From a set of 12 crystals of space group P1, a crystal with an effective hole mass of 0.43 mₑ, allowing a deviation of 0.06 mₑ, is to be found. Each candidate is calculated individually in VASP at the PBEsol level. The band gap of each candidate, known from earlier calculations, is listed below.

```
candidate        band gap (eV)
Zr2HfSi3N8                 2.5
Al2GaInSbAs3               0.6
Al2Cu2TeSeS2               1.1
Ga4TeSe2S3                 0.9
BaPb2As2O8                 3.2
Zn5CdW2N8                  2.2
Y2TaNbO8                   2.7
Li6Sb2SeS5                 1.9
Mg4ZnCdO6                  1.9
Li2SnS2O                   1.6
Ge6Te5S                    0.4
Li4Al2Ga2Te5Se3            1.9
```

Earlier results for crystals of space group P1 show that those with a larger band gap mostly have a larger effective hole mass. This is used to guide the choice of candidates.

1. The first candidate is Li6Sb2SeS5, for which an effective hole mass of 1.02 mₑ is obtained.
2. A smaller band gap is sought in the next candidate because the last result lies above the target. This leads to Ga4TeSe2S3, with 0.9 eV, which gives 0.36 mₑ.
3. Drawing a straight line through the last two points, the target should sit near a band gap of 1.0 eV. Al2Cu2TeSeS2 is nearest among those left, with 1.1 eV, and comes out at 0.42 mₑ.

This is within the tolerance around the target of 0.43 mₑ, so this crystal is the one sought. The search is ended after three runs.